Task: find the strain along [001] under uniaxial stress at which the minimum optical phonon frequency of HfTiCl8 (P2) reached 35 cm⁻¹, within 1 cm⁻¹. Calculations were run with PBE+D3(BJ) in the unnamed code. We could run the calculations at -1.5, 0, +1.5 and +3 %, and at no other settings.

The first run, at 0 %, gave 42 cm⁻¹.

Since the value was too high and one run gave no direction, the next run was placed at +3 %. Result: 35 cm⁻¹.

That met the target within the tolerance. The search was closed after two runs.